## Searching crystals of space group C2/m for a chosen volume per atom

This example searches 15 crystals of space group C2/m for a volume per atom of 29.197 Å³, within 0.900 Å³. Using VASP with r2SCAN, we calculate the candidates one by one.

The table below gives the known mean atomic mass of each candidate.

| candidate | mean atomic mass (u) |
|---|---|
| Y2Sc3InN6 | 43 |
| Ca2PtRhO6 | 47 |
| ZnCdPb10Te12 | 158 |
| Ba2LaNbO6 | 60 |
| Ga3Ag2Sn | 91 |
| Na4PtRuSb4 | 88 |
| LiAgBi2I8 | 129 |
| Ge4TeSeS2 | 70 |
| Ta2Mo3 | 130 |
| Ge4Sn3Te7 | 110 |
| Ti2CN | 30 |
| BiS2 | 91 |
| Al3Cu3Ru4 | 68 |
| ZrHfW2C4 | 86 |
| Nb2Se5 | 83 |

Since earlier results for crystals of space group C2/m show that a higher mean atomic mass mostly goes with a larger volume per atom, we can use the mean atomic mass to guide the choice. The search starts with LiAgBi2I8, which gives 39.704 Å³. Too high. Ga3Ag2Sn, with a lower mean atomic mass of 91 u, comes next. It yields 19.102 Å³. A straight line through the last two results puts the target at a mean atomic mass of about 110 u. Of the remaining candidates, Ge4Sn3Te7 comes nearest, with 110 u, and gives 28.988 Å³. For Ge4Sn3Te7 we obtain 28.988 Å³, which meets the target. In total the search needed three runs.